To determine the biaxial strain in the (001) plane at which TiNbSi4 (C2/m) attains a density of 4.61 g/cm³, within 0.01 g/cm³, a series of r2SCAN calculations was carried out in VASP 6.6.1. Calculations are available only at -1.5, 0, +1.5 and +3 %, so the search is confined to these settings.

Starting at −1.5 %, the calculation gives 4.91 g/cm³. It is known that stretching a crystal usually lowers its density. As the result so far was too high, the search continued with 0 %, yielding 4.81 g/cm³. The straight line connecting the two latest results crosses the target at about +3.0 %, and the nearest available choice, +3 %, gives 4.61 g/cm³. That result falls within the tolerance, which brought the search to an end.

The complete series of runs, in the order in which it was carried out, is given in the following table.

```
strain (%),density (g/cm³)
-1.5,4.91
0,4.81
3,4.61
```